Which of the films with (010) faces has the wanted minimum direct gap

The target is a minimum direct gap of 4.095 eV, with a tolerance of 0.100 eV. The candidates are 9 films with (010) faces. The minimum direct gap comes from PBEsol calculations in VASP, one crystal at a time.

Below is the mean nearest-neighbour distance for every candidate. These values were calculated earlier.

| candidate | crystal structure | film | mean nearest-neighbour distance (Å) |
|---|---|---|---|
| LiBeBO3(010) | P-1 | 11.9 Å | 1.491 |
| SiGeN2O(010) | Cm | 8.9 Å | 1.691 |
| CoAs2(010) | P2_1/c | 5.8 Å | 2.266 |
| Cd3Se2S(010) | Cmc2_1 | 7.4 Å | 2.517 |
| Ag2SO4(010) | Fddd | 8.5 Å | 1.715 |
| Ca2PbO4(010) | Pbam | 4.9 Å | 2.174 |
| HfTiO4(010) | P2_1/m | 3.8 Å | 1.851 |
| Ga3In2As5(010) | Cm | 4.1 Å | 2.443 |
| Li2PdO2(010) | Immm | 3.8 Å | 1.925 |

Earlier data on films with (010) faces link the mean nearest-neighbour distance to the minimum direct gap. A larger mean nearest-neighbour distance there mostly means a smaller minimum direct gap. This directs the search.

First candidate: Ga3In2As5(010), with a minimum direct gap of 1.634 eV.

Below the target. The search turns to HfTiO4(010), whose mean nearest-neighbour distance is 1.851 Å, a smaller value. Its result is 4.138 eV.

The search ends with this crystal, after two runs. Its result is within the tolerance.